The search covered 12 elemental crystals, and the aim was a maximum zone-centre phonon frequency without LO shift of 487 cm⁻¹, within 40 cm⁻¹. The maximum zone-centre phonon frequency without LO shift was obtained for each candidate in turn with AM05 in VASP. The mean nearest-neighbour distance of each candidate was known from earlier calculations and is listed in the following table.

| candidate | structure | mean nearest-neighbour distance (Å) |
|---|---|---|
| La | hcp | 3.675 |
| C | diamond | 1.538 |
| Si | diamond | 2.354 |
| Hf | hcp | 3.091 |
| Ti | hcp | 2.843 |
| B | R-3m | 1.722 |
| Ge | diamond | 2.471 |
| Sn | diamond | 2.842 |
| Cd | hcp | 2.946 |
| Co | hcp | 2.432 |
| Y | hcp | 3.494 |
| Ge | P6_3/mmc | 2.466 |

Earlier results for elemental crystals had shown that those with a larger mean nearest-neighbour distance mostly had a lower maximum zone-centre phonon frequency without LO shift, and this guided the choice. The first crystal calculated was Y. Its maximum zone-centre phonon frequency without LO shift came out at 155 cm⁻¹. The result fell short of the target, and a candidate with a smaller mean nearest-neighbour distance was chosen, Cd at 2.946 Å. This gave 96 cm⁻¹. The result for Cd moved away from the target, against the rule of thumb, so the mean nearest-neighbour distance was not all that counted. The search went on. As the value was below the target, Si was calculated next, having a smaller mean nearest-neighbour distance, 2.354 Å. It gave 509 cm⁻¹. It was thus the crystal that had been looked for, with a result matching the target of 487 cm⁻¹.